Which of 12 bismuth-doped crystals that contain germanium has a change in volume per atom of 1.413 %, within 0.100 %? The change in volume per atom is calculated with PBEsol in VASP 6.6.1, one candidate at a time.

From earlier calculations, the distance to the site's neighbours is already known for each candidate:

| candidate | crystal structure | defect | mean distance to neighbours (Å) |
|---|---|---|---|
| Si4GeSn2C5 | Pm | Bi-doped, cell of 24 atoms | 2.54 |
| Si5GeSn2 | R3m | Bi-doped, cell of 32 atoms | 2.71 |
| La2MgGeO6 | R-3 | Bi-doped, cell of 70 atoms | 2.15 |
| GePbTeS | R3m | Bi-doped, cell of 28 atoms | 2.79 |
| SiGeSn | P3m1 | Bi-doped, cell of 24 atoms | 2.70 |
| Si9Ge | R3m | Bi-doped, cell of 40 atoms | 2.62 |
| PtGe2 | Pnnm | Bi-doped, cell of 24 atoms | 2.74 |
| HfSiGeSnO8 | Imm2 | Bi-doped, cell of 48 atoms | 2.19 |
| Ge4SnTe4Se | Cm | Bi-doped, cell of 30 atoms | 2.94 |
| Si3GeSn | Cm | Bi-doped, cell of 30 atoms | 2.69 |
| GeSn3O8 | Immm | Bi-doped, cell of 24 atoms | 2.17 |
| Si3Ge2Sn | P3m1 | Bi-doped, +1% biaxial strain in the (0001) plane, cell of 24 atoms | 2.68 |

For bismuth-doped crystals that contain germanium, the distance to the site's neighbours and the change in volume per atom mostly move in opposite directions in earlier results, with a larger distance to the site's neighbours going with a smaller change in volume per atom. The choice below follows this. As a first candidate, Bi-doped Si4GeSn2C5 gives 1.876 %. That is too high, so the next candidate should have a larger distance to the site's neighbours: Bi-doped Si9Ge, with 2.62 Å. It gives 1.403 %. The search among the candidates therefore ends with this crystal, whose result lies within the tolerance.